This section identifies which of 10 crystals of two elements reaches a minimum direct gap of 7.1 eV to within 0.2 eV. Each candidate is calculated in turn with DD-RSH-CAM in VASP 6.6.1. Structural relaxation had been carried out with HSE06 before the present calculations.

The table below gives the known mean atomic mass for every candidate.

| candidate | mean atomic mass (u) |
|---|---|
| LiO (P4_2/mnm) | 11 |
| HfO2 (P2_1/c) | 70 |
| ZnTe (wurtzite) | 96 |
| Al4C3 (R-3m) | 21 |
| NaO (P4_2/mnm) | 19 |
| HfSe2 (Pca2_1) | 112 |
| CaSe (CsCl type) | 60 |
| BaO2 (I4/mmm) | 56 |
| HfO2 (P4_2/nmc) | 70 |
| KO (P4_2/mnm) | 28 |

For crystals of two elements, earlier results indicate that the minimum direct gap is mostly smaller where the mean atomic mass is higher. This trend guides the search.

For BaO2, the first candidate, the minimum direct gap comes out as 5.5 eV. To raise the result, we select KO, with a lower mean atomic mass of 28 u. Its value is 5.8 eV. The value is too low. We therefore turn to LiO, whose mean atomic mass is lower at 11 u, and obtain 9.1 eV. From the last two results, a linear estimate suggests a mean atomic mass of about 21 u. Among the remaining crystals, Al4C3 (21 u) is closest, and its value is 3.1 eV. Linear estimation from the last two results points to a mean atomic mass of about 14 u. We take NaO, whose mean atomic mass of 19 u is the closest available, and obtain 7.0 eV. After five runs, the target is met by NaO, with 7.0 eV.